Here the question was which of 13 crystals of space group Immm reaches a net spin moment per atom outside the frozen 4f shells of 1.478 μB, to within 0.060 μB. The candidates were done one after another with PBE in VASP. The table below lists the volume per atom for each candidate, as known from earlier calculations.

| candidate | volume per atom (Å³) |
|---|---|
| Tb6Ni2Sn | 25.7 |
| Sm3Co4Sn2As2 | 18.9 |
| TmFeSi2 | 15.5 |
| Ho6GaNi2 | 24.1 |
| ErFe10Re2 | 13.0 |
| Tb2Y4GaNi2 | 24.8 |
| DyFeSi2 | 16.4 |
| Pr4Er5Cr10Ge10 | 19.6 |
| Sm2TmAl9Co2 | 18.2 |
| HoMn4Al6Fe2 | 14.3 |
| Tm3Ga4Co4 | 16.6 |
| TmMn2Cr2Fe8 | 12.4 |
| TbFe10Re2 | 13.1 |

The choice is guided by earlier results for crystals of space group Immm: in those, a larger volume per atom mostly came with a smaller net spin moment per atom outside the frozen 4f shells.

For the first run I took TmFeSi2, and the result is 0.111 μB. Since the value falls short, the next candidate is ErFe10Re2, whose volume per atom of 13.0 Å³ is smaller. The result is 1.451 μB. That is close enough to 1.478 μB, so the search stops with this crystal.